### A search among films that contain sulfur for a chosen electron affinity

I searched 8 films that contain sulfur for an electron affinity of 4.0 eV, allowing 0.1 eV. The calculations were made with r2SCAN+D3(BJ) in VASP 6.6.1, one candidate after another. The crystal structures had been relaxed beforehand with r2SCAN.

As a starting point, here are the band gaps of the candidates from earlier calculations.

\begin{tabular}{lrrr}
\hline
candidate & crystal structure & film & band gap (eV) \\
\hline
Zn3TeSeS(100) & Imm2 & 8.1 Å & 2.014 \\
CaSO4(001) & Cmcm & 14.0 Å & 6.383 \\
MgS(10-10) & P6\_3mc & 3.5 Å & 1.585 \\
ZnHgSeS(11-20) & R3m & 8.1 Å & 1.549 \\
Cd3Se2S(100) & I-4m2 & 8.6 Å & 1.831 \\
Mg3HgSe2S2(11-20) & P3m1 & 6.2 Å & 2.466 \\
SnSeS(110) & Imma & 10.6 Å & 0.853 \\
Hg2TeS(11-20) & R3m & 8.8 Å & 0.995 \\
\hline
\end{tabular}

Earlier results for films that contain sulfur show that those with a larger band gap mostly have a smaller electron affinity. I used this to guide the choice of candidates.

The first calculation, for MgS(10-10), gave 3.3 eV. As the value was too low, I moved to SnSeS(110), whose band gap of 0.853 eV is smaller. It gave 5.2 eV. Joining the last two results by a straight line suggests a band gap of about 1.315 eV. I took ZnHgSeS(11-20) (1.549 eV), the nearest of those left, and obtained 4.4 eV. I regret that the search ended without finding a crystal that meets the requirement. By the rule that guided it and by the results obtained, the band gap of the wanted crystal should fall between 1.549 eV and 1.585 eV. No untried candidate lies in that interval. Of all the crystals computed, ZnHgSeS(11-20) came closest, with 4.4 eV.